Calculations with PET-MAD-S 1.6+D3(BJ), performed in UPET 0.3.1, were used to establish at which strain along [11-20] under uniaxial stress the volume per atom of Sb2Te2Se (R-3m) came to 31.164 Å³ within a tolerance of 0.020 Å³. Only the settings -1.5, 0, +1.5 and +3 % were accessible to the calculations.

Starting at 0 %, the calculation gave a value of 31.067 Å³. The current value was too low, and because stretching a crystal usually gives it more volume, the search turned to the side this implied. At +1.5 % the result was 31.166 Å³. This value satisfied the tolerance set for the target, and the search finished after two runs in total. Exactly 31.164 Å³ would be reached, by interpolation between the runs, at about +1.47 %.